Using SevenNet 0.13.0 at the SevenNet-0 level, I search 10 crystals of space group P1 that contain selenium for a density of 5.57 g/cm³, with a tolerance of 0.10 g/cm³, calculating one candidate at a time.

Each candidate's mean atomic mass is known in advance, as listed in the following table.

| candidate | mean atomic mass (u) |
|---|---|
| Ge3Se5O | 70 |
| Li4Mg2Sn2SeS7 | 39 |
| Li2SeC2SN2 | 22 |
| Al3GaTe2Se2S2 | 63 |
| Ge3Se4O2 | 63 |
| CdHg5Se6 | 132 |
| Cd10Hg2Te10SeS | 121 |
| Cs4GaB3Se12 | 79 |
| Si2GeSn3Se12 | 80 |
| Li8SeS3O16 | 17 |

Earlier results for crystals of space group P1 that contain selenium show that those with a higher mean atomic mass mostly have a higher density. I use this trend to guide the choice of the next candidate.

1. I start with CdHg5Se6, whose density comes out as 7.64 g/cm³.
2. Since the value is too high, the next candidate should have a lower mean atomic mass. I take Si2GeSn3Se12 (80 u), which yields 4.39 g/cm³.
3. The value lies below the target, so I select Cd10Hg2Te10SeS, with a higher mean atomic mass of 121 u. I find 5.75 g/cm³.

For a target of 5.57 g/cm³, the results so far narrow the expected mean atomic mass to the interval from 80 u to 121 u. None of the untried candidates lies within this interval, and the search therefore ends without a hit. The best result, obtained for Cd10Hg2Te10SeS, was 5.75 g/cm³.